Among 12 crystals of two elements, a crystal with a maximum zone-centre phonon frequency without LO shift of 108.25 cm⁻¹, within 20.00 cm⁻¹, is sought. Calculations with PET-OMat-S in UPET are carried out for one candidate after another.

Earlier calculations provide the volume per atom of every candidate. The values are shown below.

```
candidate  structure  volume per atom (Å³)
Au2B3       P6_3/mmc                  12.0
SnO2        P4_2/nmc                  11.9
AgSn2       fluorite                  26.1
CuIr            R-3m                  13.4
Ru4Mo3          R-3m                  14.7
FeSb          P6/mmm                  18.2
Cd2Bi         P6/mmm                  26.9
PdTe       rock salt                  21.9
MgMn       CsCl type                  17.0
Fe7Pd           Cmmm                  12.2
Ni3Pd2          Immm                  12.7
Fe7Co           Cmmm                  11.4
```

A trend known from earlier results for crystals of two elements was used: a larger volume per atom mostly goes with a lower maximum zone-centre phonon frequency without LO shift. For the first candidate, MgMn, a value of 267.95 cm⁻¹ is found. With the result too high, PdTe is taken next, as its volume per atom of 21.9 Å³ is larger. It gives 129.06 cm⁻¹. Since the value is too high, a candidate with a larger volume per atom is chosen. AgSn2 (26.1 Å³) gives 109.67 cm⁻¹. The target 108.25 cm⁻¹ is thereby met, so this crystal was taken as the one looked for.